The search covers 12 crystals that contain aluminium, looking for an electronic permittivity of 8.0 within 0.2. I calculated the electronic permittivity for one candidate at a time, with PBEsol in VASP. The table below lists the band gap for each candidate, as known from earlier calculations.

```
candidate	structure	band gap (eV)
LaAl2InO6	R32	1.85
MgAl4PbO8	F-43m	1.96
Sc2AlInN4	C2/m	1.52
AlB3N4	P-43m	3.43
AlAsO4	P3_221	3.97
AlIn2F9	P-3m1	4.39
ScAl2InN4	I-4	2.54
AlGa2P3	Imm2	1.47
ScAlO3	cubic perovskite	1.43
YAl3N4	Cm	2.41
AlCuSe2	R-3m	0.92
AlAuO2	P6_3/mmc	0.72
```

The choice is guided by earlier results for crystals that contain aluminium: in those, a larger band gap mostly came with a lower electronic permittivity.

For the first run I took AlB3N4, and the result is 4.7. Too low, so the next choice is a crystal whose band gap is smaller. That is LaAl2InO6, at 1.85 eV, and it comes out at 4.8. Since the value falls short, the next candidate is AlAuO2, whose band gap of 0.72 eV is smaller. The result is 8.7. The last two results, joined by a straight line, reach the target at a band gap near 0.92 eV. AlCuSe2 is the nearest remaining candidate, at 0.92 eV, and comes out at 7.9. This is close enough to the target of 8.0, so the search ends here, after four runs.